## Finding the thickness of a film with (101) faces that gives TiAl (P4/mmm) the wanted density of states near the Fermi level

Question: at which thickness of a film with (101) faces does TiAl (P4/mmm) reach a density of states near the Fermi level of 1.586 states/eV per atom, to within 0.020 states/eV per atom? The answer comes from PBEsol calculations run in VASP. We only have calculations at 4.6, 6.9, 9.2 and 11.5 Å, so those are the settings to choose from.

The search begins at 11.5 Å, with a result of 1.208 states/eV per atom.
At the end of the range, the first run gave a value that is too low. That leaves settings on one side only. Next is 6.9 Å, which gives 1.274 states/eV per atom.
Since the last step helped but not enough, we push on to 4.6 Å, which gives 1.591 states/eV per atom.
That result is within the tolerance, which ends the search.